Adjusting biaxial strain in the (001) plane to reach a target strain normal to the plane in Ta5Si3 (I4/mcm)

Target for this search: a strain normal to the plane of -0.590 % for Ta5Si3 (I4/mcm), within 0.070 %, set by choosing the biaxial strain in the (001) plane. The runs are done with LDA in VASP 6.6.1. Runs are possible only at the following settings: -1, -0.5, +0.5 and +1 %.

The first run, at +1 %, gives -0.760 %. At present the value is too low. Physics tells us that a crystal that is stretched in a plane usually gets thinner across it, so +0.5 % comes next. Its result is -0.386 %. No available setting gives a result within the tolerance. The target -0.590 % falls between the results for +0.5 % and +1 %, two neighbours, and +1 % comes closest at -0.760 %. Interpolating in a straight line gives about +0.77 %.